Finding the strain along [001] under uniaxial stress that gives MnCo2Pb (Heusler) a chosen volume per atom

Here the strain along [001] under uniaxial stress serves as the setting to be tuned. The goal is a volume per atom of 14.028 Å³ for MnCo2Pb (Heusler), within 0.006 Å³, as calculated with MS-B86bl in VASP 6.6.1. The search is restricted to -1.5, -0.75, 0, +0.75 and +1.5 %, since runs are possible at these settings alone.

The search begins at 0 %, which gives 13.982 Å³. The last result was too low. The correction follows from the fact that stretching a crystal usually gives it more volume. The next run was made at +1.5 %. This gave 14.041 Å³. Since the results at 0 % and +1.5 % bracket the target, +0.75 % is chosen next. It yields 14.010 Å³. The target of 14.028 Å³ lies between the results for +0.75 % and +1.5 %. These two settings are neighbours among those available. Neither result lies within the tolerance. The closer of the two is +1.5 %, with 14.041 Å³. A straight line between the two results reaches the target at about +1.19 %.